Calculations with PBEsol in Quantum ESPRESSO 7.5 are used to search 14 crystals of space group P3m1 that contain nitrogen. The target is a band gap of 0.777 eV, with a tolerance of 0.100 eV. One candidate is calculated at a time. Each structure had first been relaxed with a different method, PBE.

The table gives the mean atomic mass of each candidate. These values are known in advance.

| candidate | mean atomic mass (u) |
|---|---|
| ZrHfMo4N6 | 61 |
| ZrTaCN | 75 |
| TiHgSbN | 96 |
| Sc2Al3BN6 | 22 |
| B2PN | 17 |
| RuW3N4 | 89 |
| YGa2N3 | 45 |
| Sc2GaInN4 | 41 |
| TaCr4CN4 | 46 |
| ScAl2BN4 | 21 |
| YAl2InN4 | 39 |
| GaInBN3 | 40 |
| ScAlN2 | 25 |
| Sc2AlInN4 | 36 |

For crystals of space group P3m1 that contain nitrogen, earlier results indicate that the mean atomic mass and the band gap tend to move in opposite directions. This informs which candidate to try.

First, Sc2AlInN4 is calculated. Its band gap is 1.614 eV. Too high. We move to a higher mean atomic mass and select ZrHfMo4N6, with 61 u. There the value is 0.000 eV. A linear estimate from the last two results points to a mean atomic mass near 49 u. The closest candidate left is TaCr4CN4, with 46 u. Its value is 0.000 eV. Too low. We move to a lower mean atomic mass and select GaInBN3, with 40 u. There the value is 0.744 eV. The search is complete after four runs. This is the crystal sought.